From a set of 14 crystals that contain arsenic, a crystal with a density of 3.4 g/cm³ is sought, with a tolerance of 0.1 g/cm³. The density is computed for one candidate at a time using MACE-MPA-0 in MACE 0.3.16.

The following table lists the candidates and their known mean atomic mass.

<table>
<tr><th>candidate</th><th>structure</th><th>mean atomic mass (u)</th></tr>
<tr><td>In2BAsP2</td><td>Imm2</td><td>63</td></tr>
<tr><td>Al3SbAsP3</td><td>Pmm2</td><td>46</td></tr>
<tr><td>In8Sb3As3P2</td><td>P3m1</td><td>98</td></tr>
<tr><td>AlGa3As2P2</td><td>Amm2</td><td>56</td></tr>
<tr><td>Ga3InSbAs2P</td><td>Pm</td><td>78</td></tr>
<tr><td>AlGa3In2AsP5</td><td>Cm</td><td>58</td></tr>
<tr><td>Ga3AlAs4</td><td>Amm2</td><td>67</td></tr>
<tr><td>TlGe2AsN4</td><td>I-4</td><td>60</td></tr>
<tr><td>TaAsO4</td><td>Pc</td><td>53</td></tr>
<tr><td>GaIn4Sb4As</td><td>Cm</td><td>109</td></tr>
<tr><td>Mg4As2S</td><td>P4/mmm</td><td>40</td></tr>
<tr><td>Al3Ga3As4P2</td><td>Pmn2_1</td><td>54</td></tr>
<tr><td>BaMnAsP</td><td>I4/mmm</td><td>75</td></tr>
<tr><td>Al2Ga2In4Sb3As5</td><td>Amm2</td><td>87</td></tr>
</table>

Earlier results for crystals that contain arsenic show that those with a higher mean atomic mass mostly have a higher density. This relation is used to guide the choice of candidates.

For GaIn4Sb4As, the first crystal considered, the calculation gives 5.4 g/cm³. The target has been exceeded, which calls for a lower mean atomic mass. The next candidate is Ga3InSbAs2P, with 78 u, and the result is 5.0 g/cm³. Since the result exceeds the target, the next candidate should have a lower mean atomic mass. TaAsO4, at 53 u, is selected and yields 6.6 g/cm³. Contrary to expectation, the result for TaAsO4 is further from the target. The mean atomic mass alone does not account for the behaviour, and the search continues. Being above the target, this result points to a crystal with a lower mean atomic mass. Mg4As2S, whose mean atomic mass is 40 u, gives 3.0 g/cm³. A linear estimate from the two most recent results puts the target near a mean atomic mass of 41 u. The nearest remaining candidate is Al3SbAsP3 (46 u), which yields 3.3 g/cm³. This is the crystal that was sought, and the search concludes here.